Candidates from a set of 10 crystals of space group Cmcm are calculated one at a time with HSE06@PBE in GPAW 26.7.0, until one shows a minimum direct gap of 1.5 eV within 0.2 eV. We use crystal structures that were previously relaxed with PBEsol. For every candidate, the mean atomic mass is already known and appears in the following table.

```
candidate  mean atomic mass (u)
SrBiIO2                   91.10
CaSO4                     22.69
Rb2AgSb                  100.14
Ca3SnH2                   40.16
ZnGe2O5                   36.33
MgHf2O5                   57.66
CsSrCl3                   65.38
NaBCl4                    29.27
MgSeO4                    27.88
InI                      120.86
```

Among crystals of space group Cmcm, a higher mean atomic mass mostly goes with a smaller minimum direct gap in earlier results. We use this trend to choose the next candidate.

1. Starting with Rb2AgSb, we find a minimum direct gap of 1.9 eV.
2. Being above the target, this points to a crystal with a higher mean atomic mass, and InI, at 120.86 u, yields 1.4 eV.

InI meets the target with 1.4 eV, after two runs.